The question is this. At which share of Ni replaced by Pt does the transverse speed of sound of NiSi (Pnma) reach 3.22 km/s, within 0.05 km/s? We answer it with calculations using PET-OMat-S in UPET 0.3.1. Only a fixed set of settings can be run: 0, 25, 50, 75 and 100 %.

A first calculation at 75 % gives 2.43 km/s. This falls short of the target. A single run cannot tell us which way to move, so we add a run at 100 %. It gives 2.25 km/s.

This moved the value away from the target, so we go the other way. At 50 % the result is 2.62 km/s. We moved in the right direction, but not far enough. So we continue to 0 %, which gives 3.24 km/s. That value is near enough to the target, so we stop after four runs.